This problem asks for the strain along [100] under uniaxial stress that brings the volume per atom of MgCd3Se4 (Amm2) to 29.213 Å³, within 0.030 Å³. Each run is a PBE calculation in Quantum ESPRESSO 7.5. A run may be performed at each of the settings -3, -1.5, 0, +1.5 and +3 %, but at no other setting.

The first run, at +3 %, gives 29.336 Å³.
It is known that stretching a crystal usually gives it more volume. As the value so far is too high, the next setting lies on the side this indicates, and the run at 0 % gives 29.096 Å³.
Drawing a straight line through the last two points puts the target near +1.5 %. The next run is therefore made at +1.5 %, the nearest available setting, and gives 29.223 Å³.
The result agrees with the target of 29.213 Å³ within the tolerance, so the search is complete after three runs.